Problem: which of 10 crystals that contain ruthenium has a density of states near the Fermi level of 1.037 states/eV per atom, within 0.030 states/eV per atom? We calculate the density of states near the Fermi level one candidate at a time, with PBE in Quantum ESPRESSO 7.5. The crystal structures were relaxed beforehand with PBEsol.

Each candidate's mean atomic mass is given below. These values are known before the search begins.

```
candidate	structure	mean atomic mass (u)
TaRu	CsCl type	141.01
V2FeRu	P4/mmm	64.70
HfNiRuSi2	I-4m2	78.88
KScRu2O6	P4/mmm	38.22
RuO2	rutile	44.36
TiTaCo2Rh2Ru2	Pmmm	94.33
Ca2TiRuO6	Pmm2	32.51
RhRu5	C2/m	101.38
Co2RuSi6	P-3m1	43.05
Sr2NbRuO6	P4/mmm	46.52
```

We can use a trend found in earlier results for crystals that contain ruthenium. In these crystals, the density of states near the Fermi level is mostly higher where the mean atomic mass is higher. That guides our choice. Step 1: calculate HfNiRuSi2. The result is 0.449 states/eV per atom. This is too low. So we choose a crystal with a higher mean atomic mass: TaRu, with 141.01 u. It gives 1.491 states/eV per atom. A linear estimate from the last two results suggests a mean atomic mass of about 113.94 u. Among those left, RhRu5 is nearest, at 101.38 u. Its result is 1.035 states/eV per atom. That is close enough to 1.037 states/eV per atom. This crystal is our answer.